The aim is to find the biaxial strain in the (001) plane at which FeCo2WP2 (Pmc2_1) has a mean nearest-neighbour distance of 2.2303 Å, to within 0.0020 Å. Calculations were carried out with PBE in VASP. Only the following settings can be computed: -4.5, -3, -1.5 and 0 %.

A first calculation at 0 % gives a value of 2.2348 Å. So far the value is too high. It is known that stretching a crystal usually moves its atoms apart. The search therefore continues with -1.5 %, and the result is 2.2305 Å. The tolerance is satisfied with this run, which concludes the search after two runs.